Determination of the strain along [1-100] under uniaxial stress that sets the uniaxial stress of ScZnInO4 (R3m)

This search looks for the strain along [1-100] under uniaxial stress that gives ScZnInO4 (R3m) a uniaxial stress of 1.979 GPa, allowing 0.400 GPa. All runs are done in SIESTA 5.4.2 with PBEsol. Only the settings -3, -1.5, +1.5 and +3 % are accessible to the calculations.

The first run, at −3 %, gives −3.909 GPa. With the result too low, the search turns to the side indicated by physics: more stretching needs more tensile stress. Accordingly, −1.5 % is run next and returns −1.994 GPa. The last two runs define a straight line that meets the target at about +1.6 %. At +1.5 %, the nearest setting available, the result is 2.157 GPa. This meets the target of 1.979 GPa within the tolerance, and the search is complete after three runs.